Mean nearest-neighbour distance of Si3Ge (P-4m2) as a function of shear strain between [110] and [001]

Si3Ge (P-4m2): vary shear strain between [110] and [001] until the mean nearest-neighbour distance is 2.3591 Å (tolerance 0.0006 Å). Calculated with Tersoff using LAMMPS 22 Jul 2025. Runs are available only at 0, +1.5, +3 and +4.5 %.

Initial setting 0 %, result 2.3670 Å.

Result of the first run is above the target. That run already sat at the limit of the range, so the search can only move one way. +3 % gives 2.3588 Å. This is within the tolerance around the target of 2.3591 Å, so the search ends here after two runs.